### Longitudinal speed of sound of crystals that contain nitrogen: screening for a target value

A crystal with a longitudinal speed of sound of 8.507 km/s (tolerance 0.100 km/s) is sought among 11 crystals that contain nitrogen. Each candidate is calculated in turn, using LDA in CP2K. Known mean atomic masses of the candidates:

| candidate | structure | mean atomic mass (u) |
|---|---|---|
| BN | zinc blende | 12.4 |
| GaN | zinc blende | 41.9 |
| MgSiN2 | P3m1 | 20.1 |
| Cr3InN | Pm-3m | 57.0 |
| MgGeN2 | P3m1 | 31.2 |
| Cr3AlN | Pm-3m | 39.4 |
| Zn2GaPN4 | I-4 | 35.9 |
| Ga4P3N | P-43m | 48.2 |
| Cr3GaN | Pm-3m | 47.9 |
| InN | rock salt | 64.4 |
| In3AsPN | P3m1 | 77.4 |

Among crystals that contain nitrogen, earlier results indicate that a higher mean atomic mass mostly goes with a lower longitudinal speed of sound. The choice of candidates was guided by this.

The search begins with In3AsPN, which gives 4.459 km/s.

Since the result is too low, Ga4P3N follows, its mean atomic mass being lower at 48.2 u. It gives 6.347 km/s.

Linear estimate: mean atomic mass about 14.8 u. The closest remaining candidate is BN, at 12.4 u. Result: 16.148 km/s.

By the linear estimate, the mean atomic mass should be about 40.3 u. Nearest among the remaining crystals: Cr3AlN, 39.4 u, giving 8.484 km/s.

This crystal is the one sought, and the search ends here.